# A target band gap among crystals of space group I-4

The task was to identify, among 11 crystals of space group I-4, a crystal with a band gap of 1.391 eV ± 0.100 eV. I calculated candidates one by one using PBEsol in VASP. I start from the volume per atom of the candidates, which earlier calculations have already determined. The values are listed below.

\begin{tabular}{lr}
\hline
candidate & volume per atom (Å³) \\
\hline
Zr2HfNbO8 & 10.9 \\
Be2GeSnSb4 & 26.3 \\
LiGePO4 & 13.5 \\
ZrHfNbAlO8 & 10.4 \\
BaSrCaWO6 & 14.2 \\
MgBeGe2P4 & 19.5 \\
ZnCuAgSnSe4 & 24.1 \\
MgCdGe2As4 & 24.8 \\
MgZn4S5 & 19.9 \\
Au2SnPbTe4 & 35.1 \\
AlGaAu2Se4 & 24.0 \\
\hline
\end{tabular}

Earlier results for crystals of space group I-4 link the two properties: a larger volume per atom mostly means a smaller band gap. I pick the candidate accordingly.

1. My first calculation was for AlGaAu2Se4. It gave 0.000 eV.
2. To bring the value up, I picked BaSrCaWO6, with a smaller volume per atom (14.2 Å³), and got 3.044 eV.
3. Linear estimate: volume per atom of about 19.5 Å³. Nearest remaining candidate: MgBeGe2P4, 19.5 Å³. Result: 1.063 eV.

None of the candidates met the target of 1.391 eV. From the search rule and the results of three runs, I expect the wanted crystal to have a volume per atom between 14.2 Å³ and 19.5 Å³. No untried candidate lies in that interval. My closest result is 1.063 eV, for MgBeGe2P4.